Runs with MACE-MPA-0 in MACE 0.3.16 are used to find the biaxial strain in the (11-20) plane at which Al2CS (P3m1) reaches a volume per atom of 15.19 Å³. A deviation of up to 0.03 Å³ is accepted. Calculations are available only at -2.4, -1.6, -0.8 and 0 %.

The first run is at 0 %. It gives 15.66 Å³. A result that is too high calls for a change of setting. The change is chosen because stretching a crystal usually gives it more volume. -1.6 % is taken next. It yields 15.30 Å³. The last two runs define a straight line. It meets the target at about -2.09 %. The next run is at -2.4 %, the nearest available setting, and gives 15.13 Å³. No setting meets the tolerance. The target of 15.19 Å³ falls between the results for -2.4 % and -1.6 %. These two settings are neighbours. -2.4 % comes closest, at 15.13 Å³. Linear interpolation puts the target at about -2.12 %.

The runs described above are listed below in the order in which they were made.

\begin{tabular}{lr}
\hline
strain (\%) & volume per atom (Å³) \\
\hline
0 & 15.66 \\
-1.6 & 15.30 \\
-2.4 & 15.13 \\
\hline
\end{tabular}